Which share of Zn replaced by Mg gives ZnO (rock salt) the wanted volume per atom

Using Quantum ESPRESSO with PBEsol, runs for ZnO (rock salt) at different values of share of Zn replaced by Mg are made until the volume per atom comes within 0.020 Å³ of 9.502 Å³. Only 0, 12.5, 62.5, 75 and 100 % are available as settings for the runs.

A first run is made at 12.5 % and gives 9.672 Å³. The value lies above the target. Since one run cannot tell which direction helps, a second is made at 62.5 %, with 9.498 Å³. This meets the tolerance. Search finished. Exactly 9.502 Å³ would correspond to about 61.4 %, interpolated between runs.